At which thickness of a film with (100) faces does the density of states near the Fermi level of PdSe2 (Pa-3) reach 0.418 states/eV per atom, within 0.020 states/eV per atom? This is determined by calculations with PBEsol in the unnamed plane-wave code. No settings other than 6.3, 9.5, 12.6 and 15.8 Å were considered in the calculations.

The first run, at 15.8 Å, gives 0.561 states/eV per atom. A value that was too high was obtained in the first run, which used one of the two extreme settings. The remaining candidates all lay on one side, and 12.6 Å was taken next. The result was 0.458 states/eV per atom.

The last step went the right way but not far enough, so 9.5 Å, further on, is taken next. It gives 0.407 states/eV per atom. This value lies within the tolerance, so the search was concluded after three runs.